The aim here is to find the biaxial strain in the (001) plane at which Ga2Au (antifluorite) has an electron mean free path at 300 K of 11.70 nm, to within 0.04 nm. The runs were done with PBEsol in the unnamed code. Calculations are available only at the following settings: -1.5, 0, +1.5 and +3 %.

A first calculation at 0 % yields 11.42 nm.

Too low so far, and one point is not enough to choose a direction. The second run, at +3 %, gives 10.84 nm.

A straight line through the last two runs reaches the target at about -1.4 %. The nearest available setting is -1.5 %, which gives 11.71 nm.

That meets the target within the tolerance, which ends the search after three runs.